Calculations with PBEsol in VASP 6.6.1 were used to find the pressure that brought the lattice parameter a of InTl2I3 (Cmmm) to 5.64 Å, within 0.01 Å. The runs were limited to 0, 1.5, 3 and 4.5 GPa. No other settings were possible.

First run at 0 GPa: 5.83 Å.

Result too high. Because pressure usually shortens the lattice parameters, the search moved to 3 GPa, which returned 5.64 Å. That met the target within the tolerance. The search was closed after two runs.